# Finding the strain along [001] under uniaxial stress that gives GaCuS2 (P4/mmm) a chosen maximum zone-centre phonon frequency without LO shift

Using PBE+D3(BJ) in VASP, we vary the strain along [001] under uniaxial stress for GaCuS2 (P4/mmm) until its maximum zone-centre phonon frequency without LO shift comes to 352.4 cm⁻¹, within 3.0 cm⁻¹. Only the settings -2.4, -1.6, -0.8 and 0 % are available for runs.

At 0 %, the first result is 322.5 cm⁻¹.

An extreme setting was used first, and the result was too low. The remaining candidates all lie on one side of it. Next is -1.6 %, with a result of 347.1 cm⁻¹.

Still short of the target, so we move on to -2.4 %, which gives 360.5 cm⁻¹.

Between -2.4 % and -1.6 % the result crosses the target of 352.4 cm⁻¹, yet neither setting is close enough. The best we can offer is -1.6 %, which gives 347.1 cm⁻¹. Interpolating linearly between the two gives an estimate of about -1.92 %.